### Cadmium-doped crystals with a specified substitution energy

Which of the 11 cadmium-doped crystals has a substitution energy of 4.09 eV, to within 0.20 eV? Calculations with PBE in the unnamed code answer this, taking one candidate at a time.

The table lists the distance to the site's neighbours of each candidate as obtained in earlier calculations.

| candidate | crystal structure | defect | mean distance to neighbours (Å) |
|---|---|---|---|
| NaSrIn3P4 | P-43m | Cd-doped, cell of 36 atoms | 2.56 |
| MgZnSiGeO6 | R3 | Cd-doped, cell of 40 atoms | 2.26 |
| YSc3Al2N6 | C2 | Cd-doped, cell of 36 atoms | 2.38 |
| Al5Mo | R-3c | Cd-doped, cell of 36 atoms | 2.86 |
| Sc6In2CN | Fm-3m | Cd-doped, cell of 40 atoms | 3.18 |
| KFeTe2 | C2/c | Cd-doped, +3% biaxial strain in the (010) plane, cell of 32 atoms | 2.83 |
| MnZn | CsCl type | Cd-doped, cell of 32 atoms | 2.71 |
| InCuSe2 | I-42d | Cd-doped, cell of 32 atoms | 2.67 |
| AlGaGeO5 | Pc | Cd-doped, cell of 32 atoms | 2.23 |
| In7Sb3As4 | C2 | Cd-doped, cell of 28 atoms | 2.72 |
| GaIn3N4 | Cm | Cd-doped, +1.2% biaxial strain in the (001) plane, cell of 32 atoms | 2.25 |

For cadmium-doped crystals, earlier results indicate that the substitution energy is mostly lower where the distance to the site's neighbours is larger. The search uses this as a guide.

Calculation begins with Cd-doped Al5Mo, which gives 0.90 eV.

The value is below the target, which calls for a smaller distance to the site's neighbours. Cd-doped MgZnSiGeO6, at 2.26 Å, gives 4.03 eV.

This is the crystal sought. The search is complete after two runs.